### Finding the strain along [11-20] under uniaxial stress that gives SnS2 (P6_3mc) a chosen uniaxial stress

We look for the strain along [11-20] under uniaxial stress that brings the uniaxial stress of SnS2 (P6_3mc) to 1.0 GPa, with a tolerance of 0.2 GPa, using rev-vdW-DF2 calculations in Quantum ESPRESSO. The runs are restricted to -2, -1, +1 and +2 %, and no other settings can be used.

At +2 %, the first calculation gives 2.0 GPa. The value so far is too high. Since more stretching needs more tensile stress, the next setting should be −1 %, which gives −1.1 GPa. From a straight line through the two most recent points, the target lies near +1.0 %. At +1 %, the nearest available setting, the result is 1.0 GPa. The target of 1.0 GPa is met within the tolerance, and the search ends here.